**Which biaxial strain in its plane gives MoS2 (single layer) the wanted maximum zone-centre phonon frequency without LO shift**

This search sought the biaxial strain in its plane giving MoS2 (single layer) a maximum zone-centre phonon frequency without LO shift of 440.26 cm⁻¹, within 2.00 cm⁻¹. All runs used MACE-MPA-0+D3(BJ) with MACE. Runs were possible only at 0, +1, +2 and +4 %.

Run 1 was made at +1 % and gave 448.96 cm⁻¹.

Too high, but one point did not fix the direction. A second run at +4 % gave 421.11 cm⁻¹.

A linear estimate from the last two runs put the target near +1.9 %. The run at +2 %, the closest setting available, gave 438.87 cm⁻¹.

That met the target of 440.26 cm⁻¹ within the tolerance, which closed the search.